At which pressure does the net spin moment per atom of Mn3Ge (P6_3/mmc) reach 1.084 μB, within 0.008 μB? I answered this with SOGGA calculations in VASP 6.6.1. Runs are possible at 0, 4, 8, 12 and 16 GPa and at no other settings.

I began with 0 GPa and got 1.107 μB. Since the starting setting was already an extreme one and the result was too high, I could only move in one direction. The next run, with 4 GPa, gives 1.068 μB. I stopped here without a setting that works. The neighbours 0 GPa and 4 GPa give results on either side of 1.084 μB, and neither falls within the tolerance. 4 GPa comes closest with 1.068 μB. Interpolating linearly between them gives about 2.4 GPa.